For NaOH (Cmcm), I look for the pressure that brings the density to 2.18 g/cm³, with a tolerance of 0.01 g/cm³. Each run is a PBEsol calculation in the unnamed plane-wave code. For this question, I am limited to -1, 0, 0.3, 0.7, 1.5, 3, 5 and 10 GPa.

A run at 0 GPa comes first, and it yields 2.13 g/cm³.

My result is too low at this point. Since pressure raises the density, the next setting should be 0.3 GPa. It gives 2.15 g/cm³.

If I draw a straight line through the last two results, it meets the target near 0.75 GPa. I run the closest available setting, 0.7 GPa, and obtain 2.18 g/cm³.

That meets the tolerance, and the search is complete.

For reference, here are all the runs from this section, in the order I carried them out.

```json
[
  {"pressure (GPa)": 0, "density (g/cm³)": 2.13},
  {"pressure (GPa)": 0.3, "density (g/cm³)": 2.15},
  {"pressure (GPa)": 0.7, "density (g/cm³)": 2.18}
]
```